The question is at which share of Si replaced by B the lattice parameter a of CdSiP2 (I-42d) comes to 5.63 Å, within 0.01 Å. It is settled by PET-MAD-S 1.6 calculations run in UPET. Possible settings: 0, 6.25, 10 and 25 % only.

First run at 6.25 % gives 5.69 Å. The value is above the target. A single run says nothing about direction, so 0 % is tried as well and gives 5.71 Å. By a straight line through the last two points, the target lies at about 25.0 %. The run at 25 %, the closest setting available, gives 5.64 Å. Target reached within the tolerance after three runs, so no further runs are needed.